For K2NaGaP2 (Ibam), the strain along [010] under uniaxial stress is sought at which the minimum direct gap equals 1.27 eV within a tolerance of 0.01 eV. The calculations are done with PBE in Quantum ESPRESSO 7.5. The settings for which runs can be made are limited to -3, -1.5, 0, +1.5 and +3 %. Values between or beyond these cannot be calculated.

At 0 %, the first calculation yields 1.31 eV. The value is too high, and with only one run the direction is undetermined. The second run, at +3 %, gives 1.21 eV. A linear estimate from the last two results places the target at about +1.2 %. The closest setting available, +1.5 %, gives 1.26 eV. This lies within the tolerance of the target value, and no further runs are needed.